Target: a formation energy of −0.8542 eV/atom, within 0.0800 eV/atom, among 13 crystals of space group Immm. Each candidate is calculated in turn with SevenNet-l3i5 in SevenNet 0.13.0. The candidates and their mean nearest-neighbour distance, taken from earlier calculations:

| candidate | mean nearest-neighbour distance (Å) |
|---|---|
| Cs2CdClF3 | 2.510 |
| Mg4ZnO5 | 2.126 |
| HfSi3O8 | 1.815 |
| Zr2Hf3C5 | 2.332 |
| HfTi3O8 | 1.973 |
| Sn2SN2 | 2.280 |
| Zr2NbO6 | 2.199 |
| Ti2TaN3 | 2.141 |
| Hf2SiGeO8 | 1.881 |
| GeSn3O8 | 1.991 |
| Ti2SiGeO8 | 1.858 |
| Al6NiRh2Ru3 | 2.574 |
| Hf2NbN3 | 2.236 |

Earlier results for crystals of space group Immm show that those with a larger mean nearest-neighbour distance mostly have a higher formation energy. This was used to guide the choice.

The first candidate is HfTi3O8, with a formation energy of −3.1296 eV/atom. The result is too low, so a crystal with a larger mean nearest-neighbour distance is taken next: Al6NiRh2Ru3, with 2.574 Å. It gives −0.8668 eV/atom. The target of −0.8542 eV/atom is met by this crystal. The search is complete after two runs.